**Searching sheets that contain bromine for a target electron affinity**

We are looking for a crystal among 10 sheets that contain bromine whose electron affinity is 4.50 eV, give or take 0.05 eV. Each candidate is calculated separately with rev-vdW-DF2 in Quantum ESPRESSO 7.5.

We start from the band gap of each candidate, which earlier calculations provide. The table shows the values.

| candidate | form | band gap (eV) |
|---|---|---|
| Cd3Br4Cl2 | single layer | 3.300 |
| WMoBr4O4 | 2 layers | 0.940 |
| SnPbBr4 | 2 layers | 2.139 |
| AlTlBr4 | 2 layers | 2.602 |
| InBr | 2 layers | 1.485 |
| GePbPBr | single layer | 0.768 |
| GaSBr | single layer | 1.361 |
| La2GeBr2 | single layer | 0.411 |
| Al2InTlBr8 | single layer | 2.378 |
| PbBrF | single layer | 2.977 |

For sheets that contain bromine, earlier results suggest that the band gap and the electron affinity move in opposite directions: a larger band gap mostly means a smaller electron affinity. The choice of candidate follows this rule.

First we calculate WMoBr4O4 and get 6.00 eV. To bring the result down, we choose PbBrF, whose band gap of 2.977 eV is larger. Its result is 4.34 eV. Drawing a straight line through the last two points, we expect the target near a band gap of 2.781 eV. We pick AlTlBr4 (2.602 eV), the nearest remaining, and get 4.06 eV. The result for AlTlBr4 breaks the rule of thumb, a reminder that the band gap is not the only factor. The search continues. To bring the result up, we choose SnPbBr4, whose band gap of 2.139 eV is smaller. Its result is 4.49 eV. With this result, the crystal we were after has been found.